Finding a given minimum optical phonon frequency among crystals of space group P31m

Candidates: 9 crystals of space group P31m. Target minimum optical phonon frequency 67.50 cm⁻¹ ± 5.00 cm⁻¹. One calculation per candidate, SevenNet-l3i5, SevenNet 0.13.0. Bulk modulus for each candidate, from earlier calculations:

| candidate | bulk modulus (GPa) |
|---|---|
| Al5GaN6 | 191.9 |
| Ga6Sb3As2P | 48.2 |
| Si5SnC6 | 198.2 |
| Sc5AlN6 | 141.5 |
| In6Sb3As2P | 42.7 |
| Ga5InAs6 | 54.1 |
| Rb3As5O9 | 13.7 |
| In6AsN5 | 102.3 |
| Sc6AsN5 | 110.0 |

Earlier results for crystals of space group P31m show that a higher bulk modulus mostly goes with a higher minimum optical phonon frequency. This guides the choice of candidates here.

Ga6Sb3As2P first. Result 58.93 cm⁻¹.

To bring the result up, Ga5InAs6 is calculated next, with a higher bulk modulus of 54.1 GPa. It gives 61.46 cm⁻¹.

Below target, so higher bulk modulus next: In6AsN5, bulk modulus 102.3 GPa, gives 68.05 cm⁻¹.

Accepted as the crystal looked for. Total: three runs.